**Matching a required minimum direct gap within crystals of space group C2/m**

The search covers 15 crystals of space group C2/m. Minimum direct gap is calculated successively with PBE in VASP 6.6.1 until a value within 0.20 eV of 2.64 eV is found. Table: volume per atom per candidate, from earlier calculations.

\begin{tabular}{lr}
\hline
candidate & volume per atom (Å³) \\
\hline
LaYN2 & 16.7 \\
TiZnTl2S4 & 22.3 \\
GaInS3 & 22.6 \\
Al4SiO8 & 9.8 \\
HfZnTl2S4 & 23.7 \\
Al3InN4 & 9.7 \\
Cd2Sn3O8 & 14.3 \\
YSc4AlN6 & 11.7 \\
ZrSi3O8 & 9.2 \\
Na3HF2 & 13.3 \\
Mg2Zn3O5 & 10.0 \\
YGa5N6 & 10.8 \\
HfTi2SiO8 & 10.4 \\
Bi4PBrO4 & 19.9 \\
ZrZnTl2S4 & 23.8 \\
\hline
\end{tabular}

Among crystals of space group C2/m, a larger volume per atom has mostly gone with a smaller minimum direct gap in earlier results, and the search uses this. The search starts with ZrZnTl2S4, which gives 1.10 eV. This is too low, so a crystal with a smaller volume per atom is next: LaYN2, with 16.7 Å³. It gives 0.21 eV. With LaYN2, the search moved away from the target, showing that volume per atom is not all that counts. Since the value is below the target, ZrSi3O8 is chosen for its smaller volume per atom (9.2 Å³). Result: 3.01 eV. Fitting a straight line to the last two points gives a volume per atom of about 10.2 Å³. Mg2Zn3O5, at 10.0 Å³, is the nearest match left. It yields 2.61 eV. With 2.61 eV, Mg2Zn3O5 meets the target of 2.64 eV after four runs.